## Protocol: setting the lattice parameter c of Sc2AsTe (R-3m) through the share of Sc replaced by Y

We look for the share of Sc replaced by Y that brings the lattice parameter c of Sc2AsTe (R-3m) to 7.40 Å within 0.02 Å, calculating with HSE06 in the unnamed plane-wave code. The possible settings for a run are limited to 0, 33.3, 50, 83.3 and 100 %, so the answer has to be found among these values.

A first calculation at 100 % returns 7.45 Å.

The value obtained at the extreme setting used first is too high. This leaves only the settings on one side to be examined, beginning with 83.3 %, for which the calculation gives 7.39 Å.

That is within the tolerance, and no further run is needed.

For reference, interpolating between the runs gives about 86.1 % as the setting for exactly 7.40 Å.